The search covers 9 crystals that contain tellurium and looks for a density of 7.195 g/cm³ ± 0.100 g/cm³. Each candidate gets its own MACE-MPA-0 calculation in MACE 0.3.16.

The following list shows the mean atomic mass, known for all candidates.

| candidate | structure | mean atomic mass (u) |
|---|---|---|
| Mg2AlCuTe4 | I-42m | 81.19 |
| HgCdTe2 | F-43m | 142.05 |
| Ag2Sb2Te3S3 | Cm | 93.82 |
| CsCrAs2Te7 | C2 | 111.63 |
| Zn2CdTe3 | Imm2 | 104.33 |
| Hg5Te4S | R3m | 154.54 |
| MgZnTe2 | Pmn2_1 | 86.22 |
| Pb5Te4S | I4/mmm | 157.85 |
| ZnAu2SnTe4 | I-42m | 136.05 |

In crystals that contain tellurium, a higher mean atomic mass usually comes with a higher density, according to earlier results. The search relies on this. The candidate HgCdTe2 goes first and gives 6.392 g/cm³. The result stays under the target. The next candidate, Pb5Te4S, has a higher mean atomic mass (157.85 u) and gives 7.736 g/cm³. From a straight line through the last two points, the target falls at a mean atomic mass of about 151.49 u. We take Hg5Te4S (154.54 u), the nearest one left, and get 7.310 g/cm³. After three runs, no candidate remains in the expected range. Judging by the results and the rule behind the search, the wanted crystal should have a mean atomic mass between 142.05 u and 154.54 u. No untried crystal lies there. The closest result comes from Hg5Te4S, with 7.310 g/cm³.